### Setting the lattice parameter a of Ba (bcc) through the pressure

Using PBEsol in CP2K, I looked for the pressure that brings the lattice parameter a of Ba (bcc) to 4.410 Å, to within 0.030 Å. I should say that runs are possible at 0, 1.5, 3, 4.5 and 6 GPa and at nothing in between.

Starting at 0 GPa, the result was 4.943 Å. Up to now the value is too high. It is known that pressure usually shortens the lattice parameters. Following that, the search moves on to 3 GPa, where the result is 4.546 Å. The linear estimate from the two latest runs is about 4.0 GPa. At 4.5 GPa, the nearest setting available, the result was 4.423 Å. That meets the target within the tolerance, so there was no need to go further. In all, the search used three runs.